**Finding the pressure that gives MgO (rock salt) a target band gap**

The search looks for the pressure that brings the band gap of MgO (rock salt) to 6.87 eV within 0.03 eV, using HSE06@PBE calculations in GPAW. Geometries were relaxed with PBEsol in a preceding step. Calculations can be run at 0, 3, 6 and 9 GPa and at no other settings.

Run 1 at 0 GPa: 6.47 eV. The first run was made at an end of the range, and its value falls short of the target. This leaves settings on one side only, and 6 GPa, run next, gives 6.85 eV. This meets the target 6.87 eV within the tolerance. The search ends here, after two runs.